# Search of crystals of space group P2/m that contain platinum for a target density

Among 8 crystals of space group P2/m that contain platinum, one with a density of 11.542 g/cm³, within 0.300 g/cm³, is sought. Calculations use MACE-MPA-0 in MACE, one candidate per run.

Known mean atomic mass for all candidates:

```
candidate   mean atomic mass (u)
Co4Ni8PdPt                  71.9
Co4CuPdPt2                  99.5
ZrPtP2Cl2                   69.9
Fe2CoPt                     91.4
TiPtP2Cl2                   62.6
NiAu2Pt                    161.9
Co4NiPtRu2                  86.5
HfPtP2Cl2                   84.4
```

Guide for crystals of space group P2/m that contain platinum: a higher mean atomic mass mostly means a higher density, according to earlier results.

Candidate 1: Co4CuPdPt2. Result: 12.598 g/cm³. Since the value exceeds the target, Fe2CoPt is chosen next for its lower mean atomic mass of 91.4 u. Result: 11.748 g/cm³. This crystal is the one sought. The search is complete.